Choice of biaxial strain in its plane for a target minimum optical phonon frequency of NbWS4 (single layer)

We search for the biaxial strain in its plane that brings the minimum optical phonon frequency of NbWS4 (single layer) to 99 cm⁻¹, within 1 cm⁻¹, using GFN1-xTB calculations in tblite. Results can be obtained for -1.5, 0, +1.5 and +3 %, but not for intermediate or other settings.

The first run, at +1.5 %, gives 103 cm⁻¹. Since the value is too high and one point gives no direction, 0 % is tried next, giving 108 cm⁻¹. The last two runs, joined by a straight line, point to about +2.7 %. The nearest setting, +3 %, gives 99 cm⁻¹. The result is within tolerance, which ends the search after three runs.